### Finding a target band gap among crystals that contain silicon

Goal: a band gap of 1.00 eV, to within 0.20 eV. The candidates are 12 crystals that contain silicon. revPBE calculations in SIESTA are run for one at a time. Before these calculations, the crystal structures had been relaxed with another method, PBE.

The table lists the known mean atomic mass of each candidate:

| candidate | structure | mean atomic mass (u) |
|---|---|---|
| Sc2SiGeO7 | Cm | 28 |
| Si7SnC8 | P3m1 | 26 |
| Si3N4 | Fd-3m | 20 |
| Si2CO6 | C222 | 18 |
| Ti4CoNi2IrSi4 | Pm | 56 |
| HfSi4C5 | Imm2 | 35 |
| PdPtSi2 | Pmc2_1 | 89 |
| Ta3Mo3Si2C4 | P-3m1 | 78 |
| Mg4HfSiO8 | C2/m | 31 |
| SiC | P3m1 | 20 |
| NiPtSiGe | Pmc2_1 | 89 |
| TiCo2MoSi2 | Pmn2_1 | 53 |

We can use a trend here. Earlier results for crystals that contain silicon show that the band gap is mostly smaller where the mean atomic mass is higher. This points to the next candidate.

We start with Sc2SiGeO7. The result is 4.35 eV. Too high. We move to a higher mean atomic mass and pick Ta3Mo3Si2C4 (78 u). The result is 0.00 eV. That is too low. So a crystal with a lower mean atomic mass comes next: Ti4CoNi2IrSi4, whose mean atomic mass is 56 u. It gives 0.00 eV. The value is below the target. Next is HfSi4C5, with a lower mean atomic mass of 35 u. It gives 0.82 eV. Close enough. This is the crystal with a result near 1.00 eV, and no more candidates are needed.